## Screening of crystals that contain aluminium by minimum direct gap

This section describes a search among 15 crystals that contain aluminium for a minimum direct gap of 3.31 eV, with a tolerance of 0.10 eV. Calculations are performed with RPBE in GPAW 26.7.0, one candidate at a time.

Earlier calculations provide the volume per atom for each candidate. These values are collected below.

```
candidate   structure  volume per atom (Å³)
Al2InAs3         P3m1                26.047
AlGaIn2O6       P-6m2                11.980
GaAlAs2         P-4m2                24.387
InAlN2           P3m1                13.524
Al5InSb6         P3m1                31.884
Al2O3            R-3c                 9.032
Al2AsP            R3m                22.670
Al2InSb3        I-4m2                32.832
Al3GaAs2P2       Fmm2                22.799
AlIn3N4         P-43m                14.811
AlAs         wurtzite                24.114
Al2InSbP2       I-4m2                26.099
GaAlSb2         P-4m2                30.909
AlP          wurtzite                21.336
AlInAsP          P3m1                25.522
```

In earlier results for crystals that contain aluminium, the minimum direct gap is mostly smaller when the volume per atom is larger. The selection of candidates is based on this.

The calculation of InAlN2 is carried out first and gives 0.85 eV. The last result falls short of the target. A candidate with a smaller volume per atom is therefore calculated: Al2O3 (9.032 Å³), which yields 5.59 eV. Drawing a straight line through the last two points, the target should sit near a volume per atom of 11.193 Å³. AlGaIn2O6 is nearest among those left, with 11.980 Å³, and comes out at 1.78 eV. The search was concluded without a match after three runs. Based on the results obtained and the rule used to guide the search, the sought crystal is expected to have a volume per atom between 9.032 Å³ and 11.980 Å³, but none of the untried candidates falls within this range. The closest result was obtained for AlGaIn2O6, with 1.78 eV.